# Finding a crystal with a chosen elastic constant C11 among crystals of space group P-6m2 that contain germanium

Question: which of 13 crystals of space group P-6m2 that contain germanium reaches an elastic constant C11 of 140.87 GPa, within 9.00 GPa? I answer it one calculation at a time, with PET-OMat-S in UPET 0.3.1. Each candidate's volume per atom, taken from earlier calculations, is shown below.

```
candidate	volume per atom (Å³)
Ti6CrGeC4	12.23
Pd2Ir2SiGe	14.47
SiGe	22.00
Ru3Ge2	15.79
KGeAsCl2	30.63
Mn2CoRhGe2	13.33
Ni2Pd2SiGe	13.33
Ni4HgGe	13.11
Ru4SiGe	13.80
Mn2CoCuGeSn	14.16
TiCo6Si2Ge4	12.55
MgCo6Si3Ge3	12.53
Co3SiGe	12.53
```

My choice follows earlier results for crystals of space group P-6m2 that contain germanium, in which the elastic constant C11 is mostly lower where the volume per atom is larger.

TiCo6Si2Ge4 comes first. It gives 299.02 GPa.

Too high. Moving to a larger volume per atom, the next choice is SiGe (22.00 Å³), which yields 146.23 GPa.

This is the crystal I was looking for.